# A target minimum direct gap for Si2GeN4 (P2_1/m) and the strain along [001] under uniaxial stress that yields it

This search concerns Si2GeN4 (P2_1/m). We want its minimum direct gap to come to 5.100 eV, within 0.008 eV, by choosing the strain along [001] under uniaxial stress. Each setting is calculated with HSE06@PBE in GPAW 26.7.0. The structures used here come from an earlier relaxation with PBE. Settings in between cannot be run. The allowed settings are -0.5, 0, +0.5 and +1 %.

A first run at 0 % gives 5.154 eV.

The value is too high. To find the direction, we try -0.5 %. This gives 5.202 eV.

Draw a straight line through the last two results. It meets the target near +0.56 %. The closest setting we can use is +0.5 %, which gives 5.104 eV.

The value lies within the tolerance. We stop after three runs.